**Tuning the maximum zone-centre phonon frequency without LO shift of AlGaAsP (Pmm2) by biaxial strain in the (001) plane**

At which biaxial strain in the (001) plane does the maximum zone-centre phonon frequency without LO shift of AlGaAsP (Pmm2) come to 426.67 cm⁻¹? The tolerance is 0.60 cm⁻¹. Runs are done with PBEsol in VASP. The choice is limited to -0.5, 0, +0.5 and +1 %. Runs at other settings are not possible.

At +1 %, the first calculation gives 422.91 cm⁻¹. Run one was at an extreme setting. The value was below the target. Only one direction is left to search. +0.5 % was tried next. Result: 426.78 cm⁻¹. This is close enough. The search is complete after two runs.